Out of 10 crystals of space group P6/mmm, we want the one with a degree of spin polarisation near the Fermi level of 61 %, within 2 %. Candidates are calculated in turn with PBE, using GPAW 26.7.0. For each candidate, the volume per atom is already known from earlier calculations, as listed here.

```
candidate  volume per atom (Å³)
Zn4FeCu                    13.6
YCo5                       13.8
TiGa2                      16.1
CaNi5                      13.8
FeSn                       18.0
LaFe3Sn2                   19.5
LaRu3Sn2                   20.4
LaNi5                      14.4
FeSi                       13.1
YNi5                       13.6
```

Among crystals of space group P6/mmm, a larger volume per atom has mostly gone with a lower degree of spin polarisation near the Fermi level in earlier results. That guides which candidate we try.

The first calculation, for LaRu3Sn2, gives a degree of spin polarisation near the Fermi level of 16 %. Below the target, so a smaller volume per atom is next: LaNi5 with 14.4 Å³. Result: 37 %. Too low. We move to a smaller volume per atom and take Zn4FeCu, with 13.6 Å³, which gives 58 %. That is too low, so the next pick has a smaller volume per atom: FeSi, at 13.1 Å³. It gives 61 %. That is close enough to 61 %. This crystal is the answer, and the search took four runs.